Finding the right share of S replaced by Te for a chosen shear modulus in Li2S (antifluorite)

We want the share of S replaced by Te at which Li2S (antifluorite) has a shear modulus of 28 GPa, to within 1 GPa, and we find it with PBEsol calculations in VASP 6.6.1. Results can be obtained for 0, 25, 75 and 100 % and nothing in between.

The first run, at 0 %, gives 34 GPa. The opening run sat at one end of the range of settings, and its value was too high. With only one direction left to explore, we move to 25 %, which produces 28 GPa. That is within the tolerance, so the search ends here after two runs.